The task is to find which of 8 crystals of space group R3m has a mean nearest-neighbour distance of 2.15 Å, within 0.01 Å. For this, the mean nearest-neighbour distance of one candidate after another is calculated with Tersoff, using LAMMPS.

Before the search is started, the mean atomic mass is known for every candidate, as shown below.

```
candidate	mean atomic mass (u)
Si3Ge7	59.27
Si9Ge5	43.99
Si3Ge5	55.93
Si6C	25.79
Si3Ge	39.22
Si7C	26.08
Si7Ge	33.65
Si7Ge3	41.45
```

From earlier results it is known that, for crystals of space group R3m, the mean nearest-neighbour distance is mostly larger when the mean atomic mass is higher. This rule, which is limited to crystals of space group R3m, is followed here.

To begin with, the mean nearest-neighbour distance of Si7Ge is calculated. It is 2.36 Å.

This result is too high, so a crystal with a lower mean atomic mass is chosen next: Si6C, whose mean atomic mass is 25.79 u. It gives 2.15 Å.

The crystal that was sought has thus been found.